I wanted to find out which of 8 crystals that contain tin had a maximum zone-centre phonon frequency without LO shift of 185.1 cm⁻¹, within 20.0 cm⁻¹. The candidates were calculated one at a time with SevenNet-l3i5 in SevenNet. From earlier calculations, the bulk modulus of every candidate was already known. These values are listed below.

| candidate | structure | bulk modulus (GPa) |
|---|---|---|
| Ni9Sn2Sb | I4/mmm | 172.5 |
| GeSnN2 | R-3m | 212.8 |
| Mn3Fe3Sn2 | P-6m2 | 161.8 |
| Sn3Te2S | P-3m1 | 44.1 |
| Cu2HgSnSe4 | I-4 | 53.2 |
| BaSrTiSnO6 | Pmm2 | 132.9 |
| InCuSn | P3m1 | 54.0 |
| Sc2SiSnO7 | Cm | 117.5 |

Since earlier results for crystals that contain tin mostly paired a higher bulk modulus with a higher maximum zone-centre phonon frequency without LO shift, this was used to decide which candidate to try.

The first calculation was for BaSrTiSnO6, and the result was 729.2 cm⁻¹. The value was too high. The next candidate therefore had a lower bulk modulus: Sn3Te2S, with 44.1 GPa, which gave 173.2 cm⁻¹. This was the crystal that was being looked for, so the search ended.